The task in this exercise is to find the biaxial strain in the (110) plane that brings the volume per atom of Ir (fcc) to 13.7 Å³, to within 0.1 Å³, using r2SCAN as implemented in VASP. Calculations are available only at the following settings: -3, -1.5, 0, +1.5 and +3 %.

At +3 %, the first result is 14.9 Å³. Recall that stretching a crystal usually gives it more volume. The value so far being too high, the next run takes +1.5 %, and the result is 14.6 Å³.

Fitting a straight line to the last two results puts the target at roughly -3.0 %. Running at -3 %, the nearest setting, gives 13.7 Å³. That value lies close enough to the target of 13.7 Å³, and the search stops after three runs.